We want the share of Se replaced by S at which YCuSeO (P4/nmm) has an effective hole mass of 0.676 mₑ. A deviation of up to 0.001 mₑ is acceptable. The calculations use PBEsol in the unnamed plane-wave code. Only the settings 0, 25, 50, 75 and 100 % are open to us.

At 0 %, the first run yields 0.526 mₑ. The first run used an extreme setting. Its value is too low. Only settings on one side remain. The next run uses 25 %. It gives 0.575 mₑ. Fitting a straight line to the last two runs gives about 77 %. So the next run is at 75 %. It gives 0.679 mₑ. Between 25 % and 75 % the value crosses the target. So we choose 50 % next, which gives 0.676 mₑ. This meets the target within the tolerance. The search took four runs.

The runs above are summarized in the table below. They appear in the order in which they were made.

| share replaced (%) | hole mass (mₑ) |
|---|---|
| 0 | 0.526 |
| 25 | 0.575 |
| 75 | 0.679 |
| 50 | 0.676 |